### Which pressure gives TaC (rock salt) the wanted Fermi velocity

We searched for the pressure that gave TaC (rock salt) a Fermi velocity of 9.68 ×10⁵ m/s, within 0.01 ×10⁵ m/s. The calculations used PBEsol in VASP. The available settings were 0, 2.5, 5 and 7.5 GPa. No others could be used.

A first run at 7.5 GPa came out at 9.79 ×10⁵ m/s.

The first run sat at the edge of the available settings, and its value came out too high. That left one side to search. 2.5 GPa came next and gave 9.69 ×10⁵ m/s.

This was within the tolerance. The search stopped.